### Biaxial strain in the (001) plane needed for a chosen band gap in SiGe5N8 (Pm)

The aim here is to find the biaxial strain in the (001) plane at which SiGe5N8 (Pm) has a band gap of 2.33 eV, to within 0.03 eV. The runs were done with PBEsol in VASP. Bear in mind that we can only look at -3, -1.5, 0, +1.5 and +3 %, since those are the settings for which runs can be done here.

The search begins at -1.5 %, which gives 2.62 eV. Too high so far, and one point is not enough to choose a direction. The second run, at -3 %, gives 2.68 eV. That moved away from the target. Going the other way, to 0 %, gives 2.51 eV. From the last two runs, a linear estimate places the target at about +3.2 %. At +3 %, the closest available setting, the result is 2.04 eV. A straight-line estimate through the last two runs lands at about +1.1 %. Since +1.5 % is the nearest available setting, that was run next, giving 2.31 eV. The search is finished: the result lies within the tolerance, reached in five runs.